A crystal with a chosen minimum direct gap from among films that contain phosphorus

We search 11 films that contain phosphorus for one with a minimum direct gap of 1.732 eV (to within 0.050 eV), calculating candidates one by one with PBE+D3(BJ) in CP2K 2026.2.

The table below lists the mean nearest-neighbour distance for every candidate, taken from earlier calculations.

| candidate | crystal structure | film | mean nearest-neighbour distance (Å) |
|---|---|---|---|
| AlGa2In3As3P3(10-10) | P31m | 12.3 Å | 2.4505 |
| SrCd2SbP(11-20) | – | 9 Å, P at the surface | 2.7862 |
| GaP(110) | – | 10 Å, P at the surface | 2.3432 |
| Al2GaAs2P(010) | Imm2 | 6.0 Å | 2.4054 |
| InP(110) | zinc blende | 10.5 Å | 2.5499 |
| Al2AsP(11-20) | R3m | 7.9 Å | 2.3667 |
| Al2GaB3P3N3(10-10) | P31m | 9.6 Å | 1.7201 |
| CaCd2P2(11-20) | P-3m1 | 6.5 Å | 2.6719 |
| In5SbAs2P2(100) | Imm2 | 6.6 Å | 2.6209 |
| Ga5As2P3(110) | – | 10 Å, As at the surface | 2.3556 |
| Al4As3P(10-10) | – | 14 Å, P at the surface | 2.3975 |

Since earlier results for films that contain phosphorus mostly pair a larger mean nearest-neighbour distance with a smaller minimum direct gap, we choose candidates accordingly.

We start with Al2AsP(11-20), which gives 1.591 eV. The value is too low, and Ga5As2P3(110), having a smaller mean nearest-neighbour distance of 2.3556 Å, is therefore examined. It gives 1.438 eV. Against expectation, Ga5As2P3(110) moved the result away from the target. The mean nearest-neighbour distance is clearly only part of the picture, and we continue. Since the value falls short, we try GaP(110), whose mean nearest-neighbour distance is smaller at 2.3432 Å. It gives 1.747 eV. That matches the target of 1.732 eV, so this is the crystal sought.